Looking for the pressure that gives WGe2 (I4/mmm) the wanted volume per atom

We want the volume per atom of WGe2 (I4/mmm) at 15.301 Å³, within 0.020 Å³, and need the pressure that gets us there. Method: PBE, program: CP2K. The available settings are limited to 0, 1.5, 3 and 4.5 GPa, and the answer must be sought among these.

We started at 0 GPa and got 15.555 Å³. With the value too high and knowing that pressure lowers the volume per atom, we step over to 3 GPa. That run gives 15.291 Å³. This falls within the tolerance of the target, and the search ends after two runs. If we interpolate between the runs, the exact value of 15.301 Å³ falls at about 2.89 GPa.